At which share of P replaced by As does the linear thermal expansion coefficient at 300 K of Ca2PI (R-3m) come to 23.38 ×10⁻⁶/K, within 0.10 ×10⁻⁶/K? PET-OMAD-S calculations in UPET 0.3.1 were used to find out. Runs were restricted to 0, 33.3, 66.7 and 100 %.

A first calculation at 33.3 % returned 22.84 ×10⁻⁶/K. The first value was below the target. A probe at 100 % was made next and yielded 24.10 ×10⁻⁶/K. A straight line through the last two runs reached the target at about 62 %. The nearest available setting was 66.7 %, which gave 23.36 ×10⁻⁶/K. This satisfied the target value, 23.38 ×10⁻⁶/K, within the tolerance. The search was stopped after three runs.

The runs described above are listed below in the order in which they were carried out.

```
share replaced (%)  linear thermal expansion at 300 K (×10⁻⁶/K)
33.3                                                      22.84
100                                                       24.10
66.7                                                      23.36
```